Locating the biaxial strain in the (001) plane that gives BaZrO3 (cubic perovskite) a chosen mean nearest-neighbour distance

Target: a mean nearest-neighbour distance of 2.3241 Å for BaZrO3 (cubic perovskite), within 0.0030 Å. The setting varied is biaxial strain in the (001) plane, and each run uses RPBE in Quantum ESPRESSO. Only the following settings can be calculated: -3, -1.5, 0, +1.5 and +3 %.

The first run, at 0 %, gives 2.3071 Å. Because stretching a crystal usually moves its atoms apart, a value that is too low points towards +1.5 %. That setting yields 2.3152 Å. By a linear estimate the target lies at about +3.1 %. The nearest setting is +3 %, and it returns 2.3241 Å. That meets the target of 2.3241 Å within the tolerance, and the search stops after three runs.

Each run mentioned above appears in the following table, earliest first.

```
strain (%),mean nearest-neighbour distance (Å)
0,2.3071
1.5,2.3152
3,2.3241
```